## Minimum direct gap of WS2 (single layer) as a function of biaxial strain in its plane

For WS2 (single layer), the biaxial strain in its plane is varied until the minimum direct gap is within 0.1 eV of 2.6 eV. All runs use HSE06 in Quantum ESPRESSO. The calculations use structures previously relaxed with PBE. The permitted settings are -2, -1, 0, +1 and +2 %. No other values can be requested.

A first calculation at +2 % gives 2.0 eV. The search started at an end of the setting range. That run gave a value below the target, so the remaining candidates all lie on one side of it. +1 % is next and gives 2.1 eV. Continuing in the same direction, the run at 0 % gives 2.3 eV. The value moved toward the target but did not reach it, so -2 % is tried next. It gives 2.6 eV. This value meets the target within the tolerance, and the search is finished after four runs.